Target: a volume per atom of 21.64 Å³ (tolerance 0.02 Å³) for Al2AsP (Pmn2_1), to be reached by adjusting the share of Al replaced by Ga. Method PBEsol, code VASP. No settings other than 0, 25, 50, 75 and 100 % can be run.

Run 1, at 25 %: 21.59 Å³. The value is too low, and a single point gives no direction. A second run at 75 % gives 21.42 Å³. From the last two runs, a linear estimate gives roughly 10 %. The closest setting that can be used is 0 %. It yields 21.65 Å³. This matches the target within tolerance. Three runs in total.